Which of these 10 crystals that contain indium reaches a volume per atom of 25.596 Å³ within 0.600 Å³? Running them in turn with SCAN in GPAW. Mean atomic mass for all candidates, known beforehand:

```
candidate     structure  mean atomic mass (u)
Na3InF6           Fm-3m                  29.8
Ga3InSb4          P-43m                 101.4
InAs           wurtzite                  94.9
Al3InP4           P-43m                  40.0
InSb           wurtzite                 118.3
Li2InRh           F-43m                  57.9
InF           rock salt                  66.9
AlInPd     half-Heusler                  82.7
InB3P4            P-43m                  33.9
In2AsP              R3m                  83.9
```

For crystals that contain indium, a higher mean atomic mass mostly goes with a larger volume per atom. That is from earlier results. We use it to pick the next candidate.

Started with AlInPd. Got 19.168 Å³. Under target, so higher mean atomic mass next. Candidate InSb, mean atomic mass 118.3 u. Result: 34.343 Å³. From the last two results, a straight line points to a mean atomic mass of about 97.8 u. Ran InAs (94.9 u): 28.137 Å³. Linear estimate for mean atomic mass: 85.3 u. In2AsP is closest among those left, with 83.9 u. Value 26.743 Å³. Search stopped. The results so far and the search rule say the wanted crystal should have a mean atomic mass between 82.7 u and 83.9 u. No untried candidate falls in that range. Closest result: In2AsP, with 26.743 Å³.